The strain along [100] under uniaxial stress at which Mg2ZnCd2Ni (F222) reaches a given volume per atom

This part of the data set asks at which strain along [100] under uniaxial stress the volume per atom of Mg2ZnCd2Ni (F222) reaches 18.30 Å³, within 0.01 Å³. The answer comes from calculations with PET-OMat-S in UPET. The settings covered by the runs are -1, 0, +1 and +2 %. No other settings can be checked with this data.

The first setting tried is 0 %, and the result is 18.37 Å³. So far the value is too high. It is known that stretching a crystal usually gives it more volume. This points to −1 % as the next setting, and the run there gives 18.30 Å³. Since this falls within the tolerance, the search is complete.